Which of 14 crystals that contain bismuth has a formation energy of -2.810 eV/atom, to within 0.090 eV/atom? We calculate the formation energy with MACE-MPA-0+D3(BJ) in MACE, one candidate at a time.

For each candidate the mean atomic mass is known in advance, as shown in the following table.

| candidate | mean atomic mass (u) |
|---|---|
| AlBiO3 (P4mm) | 57 |
| Ba2TaBiO6 (R-3) | 76 |
| YPtBi (half-Heusler) | 164 |
| Ta2AgBiO7 (P4/mmm) | 72 |
| Na2BiSbO6 (R3) | 47 |
| GaBiO3 (C2/m) | 65 |
| Bi3SbTe6 (R-3m) | 151 |
| MnBi2Te2Se2 (R-3m) | 127 |
| NaBiO3 (R3c) | 56 |
| Bi3AsSe6 (Cm) | 118 |
| ScBiO3 (R3m) | 60 |
| Y2BiSb3Br2O8 (I4mm) | 65 |
| Bi5SbS9 (Cm) | 97 |
| BiSbTe2 (P3m1) | 146 |

The choice is guided by what earlier results show for crystals that contain bismuth, namely that a higher mean atomic mass mostly comes with a higher formation energy. The first candidate is YPtBi, with a formation energy of -1.038 eV/atom. That is too high, so next we take a crystal with a lower mean atomic mass: Ba2TaBiO6, whose mean atomic mass is 76 u. It gives -2.774 eV/atom. The search is therefore over: this crystal meets the requirement.